Looking among 14 point defects in crystals that contain sulfur for a change in volume per atom of 3.9 % within 0.3 %. Change in volume per atom is calculated for one candidate at a time, with r2SCAN+rVV10 in VASP. The distance to the site's neighbours of each candidate is known from earlier calculations.

| candidate | crystal structure | defect | mean distance to neighbours (Å) |
|---|---|---|---|
| TiSnS4 | C2/m | 25% Ga | 2.47 |
| TaWSe3S | P3m1 | 25% Nb | 2.53 |
| HfTiS4 | P-3m1 | Bi-doped, cell of 24 atoms | 2.97 |
| W2SeS3 | P3m1 | 12.5% Ta | 2.49 |
| Ge4Se3S | Pm | 6.25% Al | 2.46 |
| NbWTe2S2 | P-6m2 | 25% P | 2.44 |
| TaWSe2S2 | P3m1 | I-doped, cell of 24 atoms | 2.76 |
| HfMoTe2S2 | P-6m2 | 12.5% Bi | 3.26 |
| HfNbS4 | P-3m1 | 25% Bi | 3.03 |
| Mo4Te5S3 | Cm | Sb-doped, cell of 24 atoms | 2.74 |
| PtSn2Se5S | Cm | 20% As | 2.64 |
| Mo2Te3S | Cm | 8.33% P | 2.41 |
| Hf2TeSe2S | P3m1 | Sb-doped, cell of 24 atoms | 3.05 |
| NbS2 | P6_3/mmc | 25% P | 2.36 |

The choice is guided by earlier results for point defects in crystals that contain sulfur: where the distance to the site's neighbours is larger, the change in volume per atom is mostly larger.

Run 1 is NbS2 with 25% P, with change in volume per atom at −1.4 %.

The result is too low, so I-doped TaWSe2S2 follows, its distance to the site's neighbours larger at 2.76 Å. Result 0.1 %.

That is too low, so the next candidate has a larger distance to the site's neighbours: HfNbS4 with 25% Bi, with 3.03 Å. It gives 9.2 %.

Linear estimate from the last two results: distance to the site's neighbours about 2.87 Å. Closest remaining is Bi-doped HfTiS4, at 2.97 Å, giving 3.7 %.

This is the crystal sought, found after four runs.